For KBr (rock salt), the aim is to find the pressure at which the density becomes 2.93 g/cm³, within 0.03 g/cm³. This was done with PBE+D3(BJ), using ABINIT 10.8.3. I should say that runs are possible at 0, 1, 2 and 4 GPa and at nothing in between.

The first setting tried was 4 GPa, and it gave 3.30 g/cm³. Up to now the value is too high. It is known that pressure raises the density. Following that, the search moves on to 2 GPa, where the result is 3.08 g/cm³. A straight line through the last two runs reaches the target at about 0.6 GPa. The nearest setting available is 1 GPa, which gave 2.95 g/cm³. This result is close enough to 2.93 g/cm³, so no further runs are needed. The search took three runs in total.